The minimum optical phonon frequency of crystals of space group Pm and the search for a target value

For 12 crystals of space group Pm, a minimum optical phonon frequency of 104.54 cm⁻¹ is sought, within 2.00 cm⁻¹. One candidate at a time is calculated, using SevenNet-0 in SevenNet 0.13.0. Earlier calculations give the following values of bulk modulus for the candidates.

```json
[
  {"candidate": "Hf5GeN8", "bulk modulus (GPa)": 120},
  {"candidate": "Co2Ni2Si3Ge", "bulk modulus (GPa)": 172},
  {"candidate": "Zn2CdCuO4", "bulk modulus (GPa)": 117},
  {"candidate": "Si3Ge3Sn2", "bulk modulus (GPa)": 56},
  {"candidate": "CoNi2IrSi4", "bulk modulus (GPa)": 175},
  {"candidate": "GdY3Ti4O12", "bulk modulus (GPa)": 166},
  {"candidate": "Hf2TiTaSi4", "bulk modulus (GPa)": 157},
  {"candidate": "Mg3Zn2CdO6", "bulk modulus (GPa)": 113},
  {"candidate": "Hg4Se3S", "bulk modulus (GPa)": 43},
  {"candidate": "Hf2TiVSi4", "bulk modulus (GPa)": 148},
  {"candidate": "Hf2TiNbSi4", "bulk modulus (GPa)": 156},
  {"candidate": "Zr2TiWSi4", "bulk modulus (GPa)": 146}
]
```

For crystals of space group Pm, earlier results indicate that bulk modulus and minimum optical phonon frequency mostly rise together. The candidates are chosen with this in mind. A first calculation is made for Hf2TiNbSi4. It gives 79.81 cm⁻¹. The value is too low. The next candidate, CoNi2IrSi4, has a higher bulk modulus (175 GPa). For it, 105.23 cm⁻¹ is obtained. The target of 104.54 cm⁻¹ is met by this crystal. The search stops here.